Matching a wanted ionisation energy among films with (100) faces that contain oxygen

Candidate by candidate, HSE06 calculations in the unnamed plane-wave code test 8 films with (100) faces that contain oxygen for an ionisation energy within 0.20 eV of 2.61 eV. The atomic positions and cell shapes are relaxed beforehand with r2SCAN. The table below shows the band gap of every candidate, taken from earlier calculations.

| candidate | crystal structure | film | band gap (eV) |
|---|---|---|---|
| KLaTiO4(100) | P4/nmm | 9.5 Å | 4.2 |
| Mg4NiO5(100) | C2/m | 12.8 Å | 0.5 |
| Sr2Ca2BiSbO(100) | I4mm | 9.5 Å | 0.4 |
| BaSrCa2Sb2O(100) | I4mm | 9.6 Å | 0.7 |
| Ba2Sr2P2O(100) | I4/mmm | 12.1 Å | 0.3 |
| Li2MgZrO4(100) | I-4m2 | 6.3 Å | 4.5 |
| ZrTiO4(100) | Pmma | 3.9 Å | 4.5 |
| ThHfSi2O8(100) | I-4m2 | 6.9 Å | 5.6 |

The search draws on a trend in earlier results for films with (100) faces that contain oxygen. Those with a larger band gap mostly show a higher ionisation energy. The search starts with ThHfSi2O8(100). Its ionisation energy is 8.10 eV. Since the value lies above the target, we choose Ba2Sr2P2O(100) for its smaller band gap, 0.3 eV. Its result is 2.43 eV. The result meets the target of 2.61 eV, so this crystal is the answer.